The aim is a volume per atom of 23.65 Å³ for TiSiSn2O8 (P3m1), within 0.05 Å³. The pressure required is searched for with PBEsol in the unnamed plane-wave code. Calculations are available for 0, 1, 2, 3 and 4 GPa only.

A first run at 0 GPa gives 24.32 Å³. The result is too high, and pressure lowers the volume per atom. The next setting is therefore 1 GPa, for which 24.08 Å³ is obtained.

A straight line through the last two runs reaches the target at about 2.8 GPa. The nearest available setting, 3 GPa, gives 23.62 Å³. This meets the target: at 3 GPa, 23.62 Å³ is obtained, after three runs in all.

All runs described above are listed below in the order in which they were made.

| pressure (GPa) | volume per atom (Å³) |
|---|---|
| 0 | 24.32 |
| 1 | 24.08 |
| 3 | 23.62 |